At which biaxial strain in the (001) plane does the density of Ga2TeSe (Ima2) reach 5.63 g/cm³, within 0.01 g/cm³? Calculations with PBEsol in SIESTA 5.4.2 answer this. We can run the calculation at -1.5, 0, +1.5 and +3 % only.

The calculation at 0 % comes first. It gives 5.74 g/cm³. At this point the value is too high. The next setting follows from a known fact: stretching a crystal usually lowers its density. So we take +1.5 %. This gives 5.64 g/cm³. This is within the tolerance. The search ends.